We sought the biaxial strain in the (100) plane at which the band gap of Ca2WTeO8 (I-4) reaches 3.482 eV within 0.007 eV, using rSCAN calculations in VASP 6.6.1. The crystal structures had previously been relaxed with r2SCAN. Calculations are available only at the following settings: -3, -2, -1 and 0 %.

The first run, at 0 %, gives 3.607 eV.

The first run used the extreme setting and returned a value that was too high. This left settings on a single side of it, of which -2 % was tried next. The result was 3.544 eV.

The previous change moved the value toward the target without reaching it. Proceeding further, to -3 %, yields 3.477 eV.

With the target of 3.482 eV reproduced within the tolerance, the search is complete.

By interpolation, the setting that would give exactly 3.482 eV is estimated at about -2.93 %.